Setting the biaxial strain in the (001) plane to reach a chosen mean nearest-neighbour distance in Si3Ge5 (P-43m)

At which biaxial strain in the (001) plane does the mean nearest-neighbour distance of Si3Ge5 (P-43m) come to 2.413 Å? We accept results within 0.001 Å. The calculations use Tersoff in LAMMPS. The runs are limited to -1, -0.5, 0, +0.5 and +1 %.

At 0 %, the first run gives 2.408 Å.

It is known that stretching a crystal usually moves its atoms apart. The current value is too low, so the next setting was +0.5 %. This run gave 2.413 Å.

So the target of 2.413 Å is met within the tolerance. It took two runs.